14 crystals of space group Pm-3m that contain oxygen are candidates. Goal: lattice parameter a 4.92 Å within 0.05 Å. The lattice parameter a of each is computed in turn with SevenNet-l3i5 in SevenNet 0.13.0.

Candidates and their known mean atomic mass:

```
candidate  mean atomic mass (u)
Ba3PbO                    127.0
La3YO                     104.3
SiPb3O                    133.1
Ca3MgO                     32.1
La3InO                    109.5
Ce3ZrO8                    53.3
ZnCd3O4                    58.3
La3ZrO                    104.8
Fe3NiO4                    36.3
Mg3SnO                     41.5
ZnCu3O4                    40.0
TiO                        31.9
ZnSn3O4                    60.7
La3ScO                     95.5
```

Among crystals of space group Pm-3m that contain oxygen, a higher mean atomic mass mostly goes with a larger lattice parameter a, according to earlier results. The search uses this.

TiO is calculated first: 4.09 Å.

The value is too low. La3ZrO, with a higher mean atomic mass of 104.8 u, comes next and gives 5.08 Å.

Linear estimate: target at mean atomic mass ≈ 93.0 u. The closest remaining candidate, La3ScO at 95.5 u, gives 5.09 Å.

Against the rule of thumb, La3ScO lies further from the target. So mean atomic mass does not decide alone. The search goes on. A candidate with a lower mean atomic mass should bring the value down. The next one is ZnSn3O4, whose mean atomic mass is 60.7 u, and it gives 4.95 Å.

This is the crystal that was sought. The search ends.